Search over 8 crystals with the fluorite structure that contain silicon for a formation energy of −0.6070 eV/atom, to within 0.0300 eV/atom. Calculations: LDA in VASP 6.6.1, one crystal at a time. From previous calculations, the volume per atom of each candidate is as follows.

| candidate | volume per atom (Å³) |
|---|---|
| NiSi2 | 12.84 |
| CoSi2 | 12.31 |
| RuSi2 | 14.70 |
| WSi2 | 16.39 |
| SiO2 | 7.69 |
| ThSi2 | 25.02 |
| HfSi2 | 19.36 |
| TiSi2 | 16.57 |

For crystals with the fluorite structure that contain silicon, a larger volume per atom has mostly gone with a higher formation energy in earlier results. This guides the choice here.

Began with HfSi2 and got 0.1995 eV/atom. Going to a smaller volume per atom because the value is too high: RuSi2, volume per atom 14.70 Å³, result −0.2942 eV/atom. Linear estimate from the last two results: target near a volume per atom of 11.75 Å³. Closest remaining candidate is CoSi2 (12.31 Å³). Result: −0.6165 eV/atom. This is the crystal sought (target −0.6070 eV/atom). Search stopped after three runs.